The question was which of these 12 crystals that contain chromium reaches a maximum atomic spin moment of 3.3 μB, give or take 0.1 μB. I worked through them one by one with PBE in Quantum ESPRESSO. I already had the volume per atom of every candidate from previous calculations, listed below.

```
candidate           volume per atom (Å³)
NaLi2CrF6 (Fm-3m)                 13.530
TiCrSe2 (P-3m1)                   18.088
CrCuGe2O6 (R3)                    10.163
CrTe (NiAs type)                  22.335
HfCrC2 (R-3m)                     10.590
CrO2 (P4_2nm)                      9.571
Cr2CuO4 (spinel)                  10.464
CrFePt2 (Pmmm)                    14.101
Rb2CrAgF6 (Fm-3m)                 16.850
TiCrTe2 (P-3m1)                   22.625
Cs2CrAgCl6 (P-3m1)                31.320
NaCrSeS (R3m)                     19.591
```

I chose with one rule in mind: for crystals that contain chromium, earlier results show the volume per atom and the maximum atomic spin moment mostly rise together, so a larger volume per atom points to a larger maximum atomic spin moment.

For CrFePt2, my first calculation, I got 3.0 μB. Too low. Next I took Rb2CrAgF6, whose volume per atom is larger (16.850 Å³), and got 2.4 μB. The result for Rb2CrAgF6 moved away from the target, against the rule of thumb, so the volume per atom clearly isn't all that counts. I carried on with the search. As the last result was too low, the search moved to a larger volume per atom and took TiCrTe2 (22.625 Å³), giving 3.6 μB. A straight line through the last two results puts the target at a volume per atom of about 21.181 Å³. Of the crystals left, CrTe comes nearest (22.335 Å³), and it gave 3.3 μB. So this one fits, and I did not need to look further.